Calculations with MACE-MPA-0 in MACE 0.3.16 are used to find at which pressure the mean nearest-neighbour distance of TiH2 (fluorite) comes to 1.894 Å, within 0.001 Å. The choice of setting is limited to 0, 1.5, 3, 4.5 and 6 GPa.

The search begins at 4.5 GPa, which gives 1.888 Å.

So far the value is too low. We know that pressure usually brings the atoms closer together. The search therefore moves to 1.5 GPa and obtains 1.899 Å.

From a straight line through the last two points, the target lies at about 2.9 GPa. The run at 3 GPa gives 1.893 Å.

This lies within the tolerance. The search stops here, after three runs.